The Fermi velocity of NbN (NiAs type) as a function of biaxial strain in the (10-10) plane: search for the target value

The biaxial strain in the (10-10) plane at which the Fermi velocity of NbN (NiAs type) reaches 5.119 ×10⁵ m/s within 0.040 ×10⁵ m/s is sought. It is determined by SCAN calculations with VASP. Calculations can be carried out only at -3, -2, -1 and 0 %.

A first run is made at 0 %, giving 4.631 ×10⁵ m/s. A result below the target was obtained at the very first setting, which lay at one end of the range. Only one direction was therefore left open, and −2 % was run next, giving 5.141 ×10⁵ m/s. This result lies within the tolerance of the target value, so no further runs were made.